The aim is to find the pressure for which Mg (hcp) has a density of 1.851 g/cm³, to within 0.010 g/cm³. Calculations with PET-OMat-S, carried out in UPET 0.3.1, serve this purpose. For this purpose, computations are limited to the values 0, 1.5, 3 and 6 GPa.

A first calculation is carried out at 0 GPa and returns 1.780 g/cm³. The result so far is too low. The relation that pressure raises the density determines the side on which the search continues, and the calculation at 3 GPa yields 1.921 g/cm³. A straight line fitted to the last two values meets the target at approximately 1.5 GPa. The run at 1.5 GPa, the setting closest to this estimate, returns 1.857 g/cm³. The target is thereby reached within the tolerance, and the search closes after three runs.